**Which biaxial strain in its plane gives the wanted maximum zone-centre phonon frequency without LO shift for VS2 (single layer)**

Target: a maximum zone-centre phonon frequency without LO shift of 455.4 cm⁻¹ for VS2 (single layer), within 0.9 cm⁻¹. The setting to vary is the biaxial strain in its plane. All runs use PBEsol+U in VASP. Settings are fixed in advance. They are 0, +1, +2 and +3 %, and runs are possible at these only.

A first calculation at +1 % gives 448.1 cm⁻¹. Too low so far. To find the direction, the next run is at +3 %. The result is 437.1 cm⁻¹. The last two runs suggest, on a straight line, a setting of about -0.3 %. The nearest available one is 0 %. At 0 %, the value is 455.2 cm⁻¹. The target is met. The search ends here, after three runs.

The table lists all runs described above. They appear in the order they were made.

| strain (%) | max. phonon at Γ, no LO shift (cm⁻¹) |
|---|---|
| 1 | 448.1 |
| 3 | 437.1 |
| 0 | 455.2 |